From 12 crystals of two elements, a crystal with a Young's modulus of 88.23 GPa, within 10.00 GPa, was sought. Each candidate was calculated individually with PBE in VASP. Previously calculated values of the volume per atom for the candidates are summarised below.

\begin{tabular}{lrr}
\hline
candidate & structure & volume per atom (Å³) \\
\hline
CaGe2 & I4/mmm & 22.370 \\
FeCu3 & P4/mmm & 11.964 \\
NbB2 & P6/mmm & 9.375 \\
Si3C & R3m & 14.824 \\
WMo & CsCl type & 15.978 \\
GeO2 & Fd-3m & 21.299 \\
MgO & Pm-3n & 14.848 \\
VAl3 & I4/mmm & 14.746 \\
LiI & rock salt & 27.233 \\
CuRu & CsCl type & 12.928 \\
HfAl3 & I4/mmm & 17.195 \\
TaFe3 & Fm-3m & 12.799 \\
\hline
\end{tabular}

Candidates were selected using the trend found earlier for crystals of two elements: a larger volume per atom mostly came with a lower Young's modulus.

The search began with CaGe2, which gave 46.29 GPa. Since the value fell short of the target, the next candidate had a smaller volume per atom. This was GeO2 (21.299 Å³), which gave 86.23 GPa. With this result, the crystal that was looked for had been found.